The task is to find which of 9 crystals of space group F222 that contain silicon has a longitudinal speed of sound of 7.1 km/s, within 0.1 km/s. The longitudinal speed of sound is calculated for one candidate at a time with PET-OMat-S in UPET. For all candidates, the mean atomic mass is available in advance. The values are as follows.

| candidate | mean atomic mass (u) |
|---|---|
| VSiGe | 50.6 |
| TiTaSi4 | 56.9 |
| HfTiSi2Ge2 | 71.3 |
| TiNbSi4 | 42.2 |
| VMoSi2Ge2 | 58.1 |
| HfTiSi4 | 56.4 |
| TiVSi4 | 35.2 |
| NbMoSi2Ge2 | 65.0 |
| TiWSi4 | 57.3 |

In earlier work on crystals of space group F222 that contain silicon, crystals with a higher mean atomic mass have mostly shown a lower longitudinal speed of sound. The next candidate is chosen with this in mind.

1. Starting with HfTiSi4, the result was 6.4 km/s.
2. The result falls short of the target. The next candidate is therefore TiNbSi4, whose mean atomic mass is lower at 42.2 u. Its result was 8.0 km/s.
3. A linear estimate from the last two results placed the target at a mean atomic mass of about 50.2 u. The nearest candidate left was VSiGe (50.6 u), which gave 7.1 km/s.

The result matches the target of 7.1 km/s, so this is the crystal that was looked for. The search took three runs.